The question for BaMg2P2 (P-3m1) is at which biaxial strain in the (0001) plane its minimum direct gap reaches 2.549 eV, within 0.006 eV. We are answering it with G0W0@PBEsol calculations in VASP. The crystal structures were relaxed beforehand with PBEsol. Only 0, +0.75, +1.5 and +2.25 % are open to us as settings for the runs.

The first run, at +1.5 %, gives 2.561 eV. Too high so far. To see which way the value moves, we ran a second point at +2.25 % and got 2.588 eV.

Since the last step went the wrong way, the next run is at 0 %, on the other side. It comes out at 2.502 eV. Since the target falls between what we got at 0 % and at +1.5 %, the next run is at +0.75 %, between the two. The result is 2.532 eV. No setting meets the tolerance. The neighbours +0.75 % and +1.5 % bracket the target of 2.549 eV, with +1.5 % nearer at 2.561 eV. Drawing a straight line between their results, we would expect 2.549 eV at about +1.19 %.